Finding the pressure at which ZnSe (rock salt) has a desired lattice parameter a

Using UPET 0.3.1 with PET-MAD-S 1.6, we searched for the pressure that brought the lattice parameter a of ZnSe (rock salt) to 5.17 Å, within a tolerance of 0.01 Å. Only the settings 0, 2, 4 and 8 GPa were available for the calculations.

The search began at 0 GPa, which gave 5.32 Å. It is known that pressure usually shortens the lattice parameters. As the current value was too high, 2 GPa was tried next and yielded 5.27 Å. Since the last change was in the correct direction but too small, we continued to 8 GPa and obtained 5.17 Å. The target was met at 8 GPa, with 5.17 Å, after three runs.